This search looked for the share of Si replaced by Sn at which SiGe (zinc blende) had a density of 4.7 g/cm³, within 0.1 g/cm³. All runs used PBEsol in CP2K 2026.2. Only the settings 0, 25, 50, 75 and 100 % were accessible to the calculations.

We started at 100 %, which gave 5.3 g/cm³. The first result, obtained at the end of the available range, was too high. Only one direction was left to search, and 75 % was tried next. It gave 5.1 g/cm³.

A linear estimate from the last two runs put the target at about 25 %, so we ran at 25 %, the closest setting available. It gave 4.3 g/cm³. A straight line through the last two runs reached the target at about 50 %. The nearest available setting was 50 %, which gave 4.7 g/cm³. This was within the tolerance, and the search ended there.